The question is which of 9 crystals that contain beryllium has a longitudinal speed of sound of 8.570 km/s, within 0.200 km/s. Candidates were calculated one after another with PBE using GPAW 26.7.0.

Values of the mean nearest-neighbour distance, obtained in earlier calculations, are available for all candidates and are listed below.

| candidate | structure | mean nearest-neighbour distance (Å) |
|---|---|---|
| ZrBe5 | P6/mmm | 2.25 |
| ZnBe5 | P6/mmm | 2.20 |
| BeCd2Te2Se | P3m1 | 2.55 |
| BeSnAs2 | R3m | 2.41 |
| K4BeAsP | R3m | 2.78 |
| HfBe5 | P6/mmm | 2.24 |
| BeCd2Se2S | Imm2 | 2.35 |
| BeGeAs2 | I-42d | 2.32 |
| NaBeAs | P6_3/mmc | 2.53 |

Among crystals that contain beryllium, a larger mean nearest-neighbour distance has been found in earlier results to go mostly with a lower longitudinal speed of sound, and the choice of candidates was guided accordingly.

The search was begun with BeSnAs2, for which 4.670 km/s was obtained. Too low a result led to the choice of a crystal with a smaller mean nearest-neighbour distance, namely ZnBe5 (2.20 Å), which yielded 8.484 km/s. Since the result corresponds to the target of 8.570 km/s, this crystal was taken as the one sought.